**Finding the pressure that gives TaNbN2 (C2/m) the wanted lattice parameter a**

Using VASP with r2SCAN, I searched for the pressure at which the lattice parameter a of TaNbN2 (C2/m) comes to 10.3283 Å, within 0.0030 Å. Calculations were possible at 0, 1.5, 3 and 6 GPa, and at no other settings.

Starting at 0 GPa gives 10.3581 Å. The value so far is too high. Since pressure usually shortens the lattice parameters, the next run goes to 1.5 GPa, which gives 10.3413 Å. A linear estimate gives about 2.7 GPa. The closest available setting is 3 GPa, with 10.3265 Å. Close enough to the target of 10.3283 Å. Done after three runs.